### Lattice parameter a of SiP2O7 (P2_1/c) as a function of share of P replaced by As

The aim was to find the share of P replaced by As at which the lattice parameter a of SiP2O7 (P2_1/c) reached 4.43 Å, within 0.01 Å. This was answered with PBEsol calculations in VASP 6.6.1. Only the settings 0, 25, 50, 75 and 100 % were available for the runs.

The run at 75 % came first and gave 4.49 Å. The result exceeded the target, but a single run gave no direction. A second run at 100 % gave 4.55 Å. A linear estimate from the last two runs put the target at about 50 %. The run was made at 50 %, the nearest available, and gave 4.43 Å. The value lay within the tolerance, which ended the search.

All runs described above are listed below in the order in which they were made.

```
share replaced (%)  a (Å)
75                   4.49
100                  4.55
50                   4.43
```